# Finding the biaxial strain in the (0001) plane at which Al2CS (R3m) reaches a target minimum direct gap

Using GPAW 26.7.0 with r2SCAN+D3(BJ), we search for the biaxial strain in the (0001) plane that gives Al2CS (R3m) a minimum direct gap of 2.21 eV, accepting any result within 0.01 eV of this value. The crystal structures were taken from an earlier relaxation with PBE. Only the settings -3, -2, -1 and 0 % are admissible in the runs, which means that the search proceeds over these values alone.

Starting at -1 %, we obtain 2.17 eV.

This value is too low, and since a single run does not show which way to go, a second run is made at 0 %. It gives 2.21 eV. The search thus ends at 0 %, where the value of 2.21 eV agrees with the target within the tolerance. It took two runs.